At which biaxial strain in the (100) plane does the mean nearest-neighbour distance of MgGeP2 (I-42d) come to 2.3976 Å, within 0.0010 Å? This is determined with SevenNet-0 in SevenNet 0.13.0. No settings other than -2, -1, 0, +1 and +2 % were considered in the runs.

The search is started at 0 %, which gives 2.4094 Å.

So far the value is too high. -2 % is tried next, since stretching a crystal usually moves its atoms apart. It gives 2.3971 Å.

This result lies within the tolerance, so no further runs are made.

For exactly 2.3976 Å, interpolation between the runs suggests a setting of about -1.92 %.